Matching a target density within a set of crystals that contain tungsten

In this exercise, we search 10 crystals that contain tungsten for one with a density of 6.2 g/cm³, to within 0.4 g/cm³. Each candidate is calculated separately with PBE in VASP. The table below lists the mean atomic mass of each candidate, which is already known.

| candidate | structure | mean atomic mass (u) |
|---|---|---|
| WGe | zinc blende | 128.2 |
| Zr2WGe2 | P-3m1 | 102.3 |
| Nb2WSe5 | P3m1 | 95.6 |
| TlW | CsCl type | 194.1 |
| Al6W | Amm2 | 49.4 |
| WS2F | P6/mmm | 66.7 |
| Ag4W3 | Pm-3m | 140.4 |
| WSi2 | I4/mmm | 80.0 |
| W5C | P-6m2 | 155.2 |
| WI | CsCl type | 155.4 |

We pick candidates with one trend in mind. In earlier results for crystals that contain tungsten, a higher mean atomic mass mostly came with a higher density. Our first run is for TlW, which gives 16.9 g/cm³. The result is above the target. We therefore pick a crystal with a lower mean atomic mass, Nb2WSe5 (95.6 u), and get 7.2 g/cm³. Fitting a straight line through the last two results, the target lies near a mean atomic mass of 85.4 u. So we try WSi2, with a mean atomic mass of 80.0 u, and obtain 9.7 g/cm³. The result for WSi2 moved away from the target, against the rule of thumb. So the mean atomic mass is not all that counts. We continue the search. We need a lower result, which points to a lower mean atomic mass. Al6W, with 49.4 u, gives 4.0 g/cm³. A linear estimate gives a mean atomic mass of about 61.2 u for the target. The nearest remaining candidate is WS2F (66.7 u), which gives 6.1 g/cm³. We are within the tolerance now, so the search stops here with this crystal after five runs.